Selection of crystals that contain hafnium by minimum direct gap

This entry searches 9 crystals that contain hafnium for a minimum direct gap of 5.378 eV, within 0.100 eV. Each candidate is calculated in turn with r2SCAN in GPAW 26.7.0. Structures were relaxed beforehand with PBEsol.

The mean atomic mass is available for all candidates before the search. The list follows.

\begin{tabular}{lr}
\hline
candidate & mean atomic mass (u) \\
\hline
Ca2HfSnO6 (Amm2) & 47.34 \\
Hf2GeN4 (R3m) & 69.38 \\
SrLiHfBiO6 (F-43m) & 57.80 \\
Ba2HfO4 (I4/mmm) & 73.88 \\
ZrHf3O8 (C222) & 62.89 \\
HfSiO4 (F-43m) & 45.10 \\
MgHfB2O6 (R-3) & 32.04 \\
HfTiPb2O6 (R3m) & 73.68 \\
Sr2HfSnO6 (P4/mmm) & 56.84 \\
\hline
\end{tabular}

The choice is guided by earlier results for crystals that contain hafnium. In these, a higher mean atomic mass mostly comes with a smaller minimum direct gap.

The search starts with MgHfB2O6. The result is 5.741 eV. Too high. HfSiO4 is chosen next for its higher mean atomic mass of 45.10 u. The result is 5.391 eV. This crystal is the match. The search took two runs.